Search over the share of Sc replaced by Al for a target formation energy of Sc3InN4 (Pmmm)

The share of Sc replaced by Al at which the formation energy of Sc3InN4 (Pmmm) reaches -1.169 eV/atom, within 0.030 eV/atom, is sought by calculations with LDA in VASP 6.6.1. Calculations are available for 0, 33.3, 66.7 and 100 % only.

Starting at 100 %, a value of -1.073 eV/atom is obtained. A value that is too high was obtained in the first run, which used the extreme setting. Only one side is therefore left, and 33.3 % is run next, giving -1.453 eV/atom. As the target falls between the values obtained at 33.3 % and 100 %, 66.7 % is chosen next, lying between them. The result is -1.164 eV/atom. The target of -1.169 eV/atom is met within the tolerance, and the search is stopped. For exactly -1.169 eV/atom, interpolation between the runs suggests a setting of about 66.1 %.